At which biaxial strain in the (001) plane does the mean nearest-neighbour distance of Ca2SnTeO6 (C2/m) reach 2.162 Å, within 0.001 Å? Calculations with SevenNet-l3i5 in SevenNet answer this question. Calculations can only be run at 0, +0.5, +1 and +1.5 %.

The search begins at 0 %, which gives 2.154 Å. It is known that stretching a crystal usually moves its atoms apart. As the current value is too low, the next setting is +0.5 %, and it gives 2.156 Å. Right direction, not far enough. Going further, to +1 %, gives 2.159 Å. The last two runs, joined by a straight line, point to about +1.50 %. Taking the nearest setting, +1.5 %, gives 2.162 Å. This lies within the tolerance, and the search ends here.